## Screening crystals of space group P3m1 that contain carbon for a target elastic constant C33

The question here is which of 11 crystals of space group P3m1 that contain carbon has an elastic constant C33 of 273 GPa, within 20 GPa, where the elastic constant C33 is calculated with LDA in CP2K one candidate at a time. We start from the volume per atom of each candidate, which earlier calculations provide, as shown in the following table.

```
candidate,volume per atom (Å³)
B2TeC,12.2
SiPbC2,13.4
Ge7C,19.2
GeC,11.4
SnPbSeC,24.2
Si3Sn2C,20.0
Si3C,14.1
GeSn2C,20.8
Si3PbC4,11.7
SiGePbC,18.6
SnPbCS,22.8
```

Earlier results for crystals of space group P3m1 that contain carbon show that those with a larger volume per atom mostly have a lower elastic constant C33, and this guides which candidate to try next. A first calculation for Ge7C gives an elastic constant C33 of 210 GPa. Below target. The next choice is SiGePbC, with a smaller volume per atom of 18.6 Å³. Its result is 231 GPa. Below target. A candidate with a smaller volume per atom is taken: SiPbC2, volume per atom = 13.4 Å³, giving 405 GPa. The target lies below this value. The next crystal should have a larger volume per atom, and Si3C, at 14.1 Å³, is chosen. Its result is 331 GPa. The search ends here without a match. Going by the results so far and the rule that guided the search, the crystal we are after should have a volume per atom between 14.1 Å³ and 18.6 Å³, but none of the candidates we have not yet tried falls in that range. The closest result came from SiGePbC, at 231 GPa.